# Screening crystals of space group P6_3/mmc by band gap

To find a band gap of 5.03 eV, within 0.10 eV, among 9 crystals of space group P6_3/mmc, we evaluate the candidates one at a time with G0W0@PBE in VASP 6.6.1. A prior relaxation with rev-vdW-DF2 supplies the crystal structures for these calculations. The table below lists the mean atomic mass of each candidate, which is already known.

| candidate | mean atomic mass (u) |
|---|---|
| GaS | 50.89 |
| WSe2 | 113.93 |
| WTe2 | 146.35 |
| CrSe2 | 69.98 |
| BN | 12.41 |
| AlN | 20.49 |
| WO2 | 71.95 |
| GaN | 41.87 |
| C | 12.01 |

For crystals of space group P6_3/mmc, earlier results link a higher mean atomic mass to a smaller band gap in most cases, and the search relies on this link. The search starts with GaS, whose band gap comes out at 2.36 eV. The result falls short of the target. We turn to a crystal with a lower mean atomic mass, BN with 12.41 u, and obtain 5.08 eV. This crystal fits the target of 5.03 eV, and the search concludes after two runs in total.